Among 11 films that contain sodium, I look for one with an ionisation energy of 4.893 eV, within 0.100 eV, calculating one candidate at a time with HSE06@PBE in GPAW. For the structures, I rely on relaxations done with PBEsol before the present calculations. The table below lists the band gap of each candidate from earlier calculations.

```json
[
  {"candidate": "KNaSe(110)", "crystal structure": "half-Heusler", "film": "7.7 Å", "band gap (eV)": 2.6},
  {"candidate": "NaLaCd4P4(100)", "crystal structure": "P2/m", "film": "21.0 Å", "band gap (eV)": 1.5},
  {"candidate": "NaInTeSe(100)", "crystal structure": "C2/m", "film": "4.0 Å", "band gap (eV)": 2.9},
  {"candidate": "RbNaLi2O2(100)", "crystal structure": "Pmn2_1", "film": "3.4 Å", "band gap (eV)": 2.8},
  {"candidate": "NaLiAl2O4(010)", "crystal structure": "C2/m", "film": "5.7 Å", "band gap (eV)": 5.2},
  {"candidate": "NaClO3(001)", "crystal structure": "P2_1/m", "film": "18.7 Å", "band gap (eV)": 6.8},
  {"candidate": "Na2CdSnTe4(100)", "crystal structure": "I-42m", "film": "8.2 Å", "band gap (eV)": 1.7},
  {"candidate": "Na3AgO2(111)", "crystal structure": "–", "film": "13 Å, Ag at the surface", "band gap (eV)": 1.5},
  {"candidate": "Na2CdCl4(010)", "crystal structure": "Pbam", "film": "11.8 Å", "band gap (eV)": 5.2},
  {"candidate": "Na3LiS4(11-20)", "crystal structure": "P-6m2", "film": "10.8 Å", "band gap (eV)": 2.2},
  {"candidate": "NaH(001)", "crystal structure": "rock salt", "film": "12.0 Å", "band gap (eV)": 4.1}
]
```

For films that contain sodium, earlier results show the band gap and the ionisation energy mostly rising together. I use this to pick the next candidate.

NaLaCd4P4(100) goes first, at 4.577 eV.

The value is too low. Next is Na3LiS4(11-20), with a larger band gap of 2.2 eV, and it gives 4.857 eV.

This lies within the tolerance, so the search ends with this crystal after two runs.